We need the biaxial strain in the (0001) plane that brings the density of Cu6TeSe5 (P3m1) to 5.94 g/cm³, within 0.02 g/cm³. Runs are made with PET-MAD-S 1.6 in UPET. Runs are possible at -2, -1, 0, +1 and +2 % only.

At 0 %, the first calculation gives 6.11 g/cm³. Current result: too high. From physics, stretching a crystal usually lowers its density. So the search moves to +2 %. Result: 5.93 g/cm³. The result is close enough to 5.94 g/cm³. The search ends here, after two runs. By interpolation, the setting for exactly 5.94 g/cm³ is about +1.89 %.